The task is to find the biaxial strain in the (0001) plane at which AlIn6Sb7 (R3) has a density of 5.416 g/cm³. A result within 0.010 g/cm³ counts. We use PBE in VASP. The answer must come from the settings we can actually run. Those are -3.6, -2.4, -1.2 and 0 %, and only those.

First try: 0 %. This gives 5.237 g/cm³. Physics tells us that stretching a crystal usually lowers its density. The value is too low, so we step to −1.2 %. The result is 5.327 g/cm³. A linear estimate from the last two runs puts the target near −2.4 %. We take the closest setting we have, −2.4 %. The result is 5.421 g/cm³. That is within the tolerance, so the search ends.

All runs are collected in the following table. They appear in the order in which they were done.

<table>
<tr><th>strain (%)</th><th>density (g/cm³)</th></tr>
<tr><td>0</td><td>5.237</td></tr>
<tr><td>−1.2</td><td>5.327</td></tr>
<tr><td>−2.4</td><td>5.421</td></tr>
</table>